Selection of crystals that contain cadmium by volume per atom

Among 11 crystals that contain cadmium, one is sought whose volume per atom equals 21.771 Å³, to within 0.500 Å³. Candidates are calculated one after another with PBE, using SIESTA.

For all candidates, the mean atomic mass is available beforehand and appears in the table that follows.

```
candidate           mean atomic mass (u)
Mg3Cd (P6_3/mmc)                   46.33
CdSnP2 (P3m1)                      73.27
Zn11Cd (Pmm2)                      69.30
Zn4CdS5 (R3m)                      53.42
Sr2AlCdBi4 (I-4m2)                143.82
Zn3CdO4 (P-43m)                    46.57
InCd3 (Cu3Au type)                113.01
CdFeO2 (Pmmm)                      50.06
Mg3Zn2CdSe6 (P3m1)                 65.83
Zn3CdSe2S2 (P3m1)                  66.33
ZnCd2 (I4/mmm)                     96.73
```

Earlier results for crystals that contain cadmium show that those with a higher mean atomic mass mostly have a larger volume per atom, and this tendency guides the choice of candidates.

The initial candidate, Zn3CdSe2S2, gives a value of 23.029 Å³. This result is too high, so a crystal with a lower mean atomic mass is taken next: Mg3Zn2CdSe6, whose mean atomic mass is 65.83 u. It gives 26.766 Å³. For Mg3Zn2CdSe6, the result moved away from the target in spite of the rule of thumb. Evidently the mean atomic mass is not all that matters, and further candidates are considered. Since the value exceeds the target, the search turns to a crystal with a lower mean atomic mass, namely Mg3Cd (46.33 u). The result is 21.553 Å³. The value lies within the tolerance of the target, and the crystal sought has been identified after three runs.